## Crystals that contain aluminium: selection of a candidate by volume per atom

The task is to identify which of 8 crystals that contain aluminium has a volume per atom of 25.007 Å³, within 0.600 Å³. The volume per atom is calculated with PET-OMat-S in UPET, one candidate at a time. The mean atomic mass of each candidate is already known and is listed below.

| candidate | structure | mean atomic mass (u) |
|---|---|---|
| Al3InAs4 | Amm2 | 61.9 |
| Al3Ga4P7 | R3m | 41.2 |
| AlAs | P4_2/mnm | 51.0 |
| AlGa4Sb3As2 | R3m | 82.1 |
| AlIn4Sb2P3 | Cm | 82.3 |
| YAl2InN4 | Pmmm | 39.2 |
| TiTa2AlCo8 | P3m1 | 75.7 |
| Sc8AlInN10 | P4/m | 32.1 |

The choice of candidates is guided by earlier results for crystals that contain aluminium, in which a higher mean atomic mass mostly accompanies a larger volume per atom. The search begins with Al3Ga4P7, which gives 20.869 Å³. The value is below the target. A higher mean atomic mass is therefore sought, and AlAs (51.0 u) is calculated next, giving 24.703 Å³. The search among the crystals is therefore complete, with this crystal meeting the target of 25.007 Å³.